To identify which of 13 crystals that contain scandium has an effective hole mass of 0.92 mₑ within 0.09 mₑ, we compute the effective hole mass of individual candidates sequentially with PBE in SIESTA. Structural relaxation preceded the present calculations and was carried out with PBEsol.

For each candidate, the band gap has been determined in earlier calculations. These values are collected below.

```
candidate	band gap (eV)
Sc2Al2InN5 (C2/m)	1.76
Sc3Al5N8 (Cm)	3.32
ScAl4Ga3N8 (Pm)	3.16
Sc2AlGaN4 (P2/m)	0.95
LaScO3 (I4/mcm)	3.29
Sc3GaN4 (C2/m)	0.56
LiScAs2O7 (C2)	3.59
KSc2AgS4 (P2/m)	1.32
Sr3ScNbO7 (I4mm)	0.44
ScBN2 (P3m1)	1.98
Sc6AlIn3N10 (Pm)	1.14
Sc4GaInN6 (C2/m)	1.01
Y3Sc3InN7 (R3m)	0.30
```

For crystals that contain scandium, prior data suggest that the band gap and the effective hole mass rise together: a larger band gap mostly coincides with a larger effective hole mass. This relation is used to guide the search.

Calculation of the effective hole mass of Sc3Al5N8, the first candidate, gives 2.65 mₑ. The value lies above the target. The next candidate, Sc6AlIn3N10, has a smaller band gap of 1.14 eV and gives 0.63 mₑ. A linear estimate places the target at a band gap of about 1.45 eV. Among the candidates still available, KSc2AgS4 (1.32 eV) lies nearest and returns 0.46 mₑ. The result for KSc2AgS4 moved away from the target, contrary to the rule of thumb, indicating that the band gap is not the only factor. The search continues. With the result too low, Sc2Al2InN5 is selected for its larger band gap (1.76 eV). Its calculated value is 0.59 mₑ. Drawing a straight line through the last two points, the target corresponds to a band gap near 2.88 eV. Of those left, ScAl4Ga3N8 is closest at 3.16 eV, and its result is 0.95 mₑ. With this result, the desired crystal has been found after five runs in total.